### Finding the pressure that gives HfTaNb2N4 (P2/m) a chosen density

For HfTaNb2N4 (P2/m), a density of 11.72 g/cm³ is targeted, with a tolerance of 0.02 g/cm³. The pressure is varied, and each setting is calculated with SCAN in VASP 6.6.1. The search is restricted to 0, 2.5, 5 and 10 GPa, since runs are possible at these settings alone.

A first calculation is made at 0 GPa. It yields 11.53 g/cm³. It is known that pressure raises the density. With the current value too low, this fixes the side on which the next setting lies. The run at 2.5 GPa gave 11.62 g/cm³. A linear estimate from the last two results points to about 5.3 GPa. The run at 5 GPa, the closest available setting, gives 11.71 g/cm³. This result lies within the tolerance, so the search ends here.